## Finding a crystal with the right longitudinal speed of sound among crystals that contain germanium

Our question: among 10 crystals that contain germanium, which one has a longitudinal speed of sound of 6.5 km/s, to within 0.1 km/s? Each candidate is calculated separately with r2SCAN in VASP 6.6.1. Here is the volume per atom for each candidate, as found in earlier calculations.

| candidate | volume per atom (Å³) |
|---|---|
| CaGe2 (R-3m) | 23.4 |
| Cd2GeO4 (I-42d) | 14.5 |
| ThRu2Ge2 (I4/mmm) | 18.2 |
| FeCo2Ge (Heusler) | 11.6 |
| Ca6SiGeN2 (Fm-3m) | 22.1 |
| LaNbSiGeO8 (I-4m2) | 12.4 |
| Cd2GeSnAsP3 (P1) | 24.7 |
| RuGe2 (I4/mcm) | 15.5 |
| Be2SiGeAsP3 (P1) | 17.6 |
| GeSnS4 (P222_1) | 26.3 |

When we look at earlier results for crystals that contain germanium, a larger volume per atom tends to go with a lower longitudinal speed of sound. That gives us a sensible way to choose.

Starting with Cd2GeSnAsP3, we get a longitudinal speed of sound of 4.7 km/s. The result is below the target. Following the rule of thumb, we move to a smaller volume per atom and choose Be2SiGeAsP3 (17.6 Å³), which gives 7.4 km/s. To bring the value down toward the target, we try Ca6SiGeN2, with a larger volume per atom of 22.1 Å³. The result is 6.5 km/s. This crystal matches the target closely enough, and the search is complete.